# Finding a crystal with a chosen substitution energy among chlorine-doped crystals

There are 12 chlorine-doped crystals to choose from. We want one whose substitution energy is -0.327 eV, within 0.060 eV, and we calculate one candidate at a time with PET-OMat-S+D3(BJ) in UPET 0.3.1.

Earlier calculations provide a useful starting point. The table lists the distance to the site's neighbours of every candidate.

```
candidate  crystal structure                                                                defect  mean distance to neighbours (Å)
HfS2               CdI2 type                                            Cl-doped, cell of 27 atoms                             2.67
SnSeS                   P3m1  Cl-doped, −1.2% biaxial strain in the (0001) plane, cell of 27 atoms                             2.76
In4Se3S                 P3m1                                            Cl-doped, cell of 32 atoms                             2.73
Sn2Se3S                 P2/m                                            Cl-doped, cell of 24 atoms                             2.81
MgZnTe2                P-4m2                                            Cl-doped, cell of 32 atoms                             2.88
WMoSe2S2                P3m1  Cl-doped, −1.5% biaxial strain in the (0001) plane, cell of 24 atoms                             2.46
MgCd2S3                 P3m1                                            Cl-doped, cell of 24 atoms                             2.72
C                    diamond                                            Cl-doped, cell of 54 atoms                             1.79
Mo2SeS3                 P3m1                                            Cl-doped, cell of 24 atoms                             2.48
HfSn2SeS5               P3m1                                            Cl-doped, cell of 36 atoms                             2.74
Hf3SeS5                 P3m1                                            Cl-doped, cell of 36 atoms                             2.64
HfSnSeS3                P3m1                                            Cl-doped, cell of 24 atoms                             2.65
```

Earlier results for chlorine-doped crystals show that those with a larger distance to the site's neighbours mostly have a lower substitution energy. We use this to guide the choice.

The first candidate is Cl-doped SnSeS, which gives -1.188 eV. We are below the target, so the next crystal should have a smaller distance to the site's neighbours. Cl-doped HfS2 fits, with 2.67 Å, and gives -0.523 eV. The last two results define a straight line. It reaches the target at a distance to the site's neighbours of roughly 2.64 Å, so we take Cl-doped Hf3SeS5, with 2.64 Å. The result is -0.362 eV. We are now within the tolerance, so this is the crystal the search was meant to find.